The density of states near the Fermi level of Sc (hcp) is to be brought to 2.09 states/eV per atom, within 0.01 states/eV per atom, by varying the biaxial strain in the (10-10) plane. Each run is a TPSS calculation in Quantum ESPRESSO. All calculations use structures relaxed earlier with r2SCAN. Only the settings 0, +0.75, +1.5 and +2.25 % are available for runs.

The first run, at 0 %, gives 2.01 states/eV per atom. Since the first run sat at one end of the range and came out too low, only the settings on the opposite side are left. +0.75 % is next and gives 2.05 states/eV per atom.

A straight line through the last two runs reaches the target at about +1.50 %. The nearest available setting is +1.5 %, which gives 2.09 states/eV per atom. This matches the target of 2.09 states/eV per atom within the tolerance, so the search ends after three runs.